This part of the data set asks which of 12 crystals of four elements has an elastic constant C11 of 287 GPa, within 10 GPa. The elastic constant C11 is calculated for one candidate at a time with SevenNet-0+D3(BJ) in SevenNet 0.13.0. For each candidate, the mean nearest-neighbour distance is already known from previous calculations. These values are listed below.

```json
[
  {"candidate": "Ba3ZrPb2O9", "structure": "P-3m1", "mean nearest-neighbour distance (Å)": 2.3034},
  {"candidate": "ZrPbI2O2", "structure": "P4mm", "mean nearest-neighbour distance (Å)": 2.5829},
  {"candidate": "MgZnCo4O8", "structure": "F-43m", "mean nearest-neighbour distance (Å)": 1.9286},
  {"candidate": "Bi5AsTe3Se3", "structure": "P3m1", "mean nearest-neighbour distance (Å)": 2.9575},
  {"candidate": "Ga2In2TeSe3", "structure": "P3m1", "mean nearest-neighbour distance (Å)": 2.6010},
  {"candidate": "ScAl2GaO6", "structure": "R3", "mean nearest-neighbour distance (Å)": 1.9022},
  {"candidate": "Al4Te2SeS", "structure": "P3m1", "mean nearest-neighbour distance (Å)": 2.5006},
  {"candidate": "AlGa2InO6", "structure": "P-3m1", "mean nearest-neighbour distance (Å)": 1.9674},
  {"candidate": "KNa4LiSb2", "structure": "R-3m", "mean nearest-neighbour distance (Å)": 3.0284},
  {"candidate": "HfSn3SeS7", "structure": "P3m1", "mean nearest-neighbour distance (Å)": 2.5821},
  {"candidate": "HfSi2SnO8", "structure": "I-4m2", "mean nearest-neighbour distance (Å)": 1.7174},
  {"candidate": "CaZrI2O2", "structure": "P4mm", "mean nearest-neighbour distance (Å)": 2.5252}
]
```

Within crystals of four elements, previous results show an opposite trend between the two properties: as the mean nearest-neighbour distance increases, the elastic constant C11 mostly decreases. The next candidate is chosen with this in mind.

1. The search begins with AlGa2InO6, which gives 266 GPa.
2. The last result is too low, so a crystal with a smaller mean nearest-neighbour distance is next: ScAl2GaO6, whose mean nearest-neighbour distance is 1.9022 Å. It gives 371 GPa.
3. Too high, so the next choice is MgZnCo4O8, whose mean nearest-neighbour distance is larger (1.9286 Å). The result is 325 GPa.

This search did not find a matching crystal in three runs. Its results, read together with the search rule, place the wanted mean nearest-neighbour distance between 1.9286 Å and 1.9674 Å. No untried candidate has a mean nearest-neighbour distance within those bounds. The closest value obtained was 266 GPa, for AlGa2InO6.